**Tuning the volume per atom of Ba2ZrPbO6 (Fm-3m) by biaxial strain in the (111) plane**

Using r2SCAN in VASP, we search for the biaxial strain in the (111) plane at which Ba2ZrPbO6 (Fm-3m) has a volume per atom of 15.01 Å³, to within 0.03 Å³. Calculations are available only at -1.5, -0.75, 0, +0.75 and +1.5 %.

We begin at 0 %, which gives 15.29 Å³. It is known that stretching a crystal usually gives it more volume. As the result was too high, the search moved to -1.5 % and obtained 15.01 Å³. With this, the search for 15.01 Å³ is complete after two runs.